Can one of 11 crystals of space group P-1 that contain carbon reach a minimum direct gap of 1.729 eV? A match within 0.080 eV counts. We test candidates one after another with r2SCAN+D3(BJ), run in the unnamed plane-wave code. For each candidate, the formation energy comes from earlier calculations. They are listed here.

```
candidate         formation energy (eV/atom)
PdH12C12N2Cl4                         -0.244
H2C10SO2F4                            -0.493
H4C8N                                  0.048
PtH12C12N2Cl4                         -0.234
SiH22C16Br6N2F2                       -0.367
NiH12C12N2Cl4                         -0.249
PH2C8OF3                              -0.426
TeH2C10O2F4                           -0.427
H16Se2C11                             -0.075
SnAs2H22C16Br6F2                      -0.305
Te2H16C11                             -0.037
```

Earlier results for crystals of space group P-1 that contain carbon show a pattern. Those with a higher formation energy mostly have a smaller minimum direct gap. This guides the choice of the next candidate. We start with H4C8N. The result is 1.605 eV. That is too low. So the next crystal should have a lower formation energy. We pick H16Se2C11, with -0.075 eV/atom. It gives 1.682 eV. This crystal is the one that was sought, and the search stops.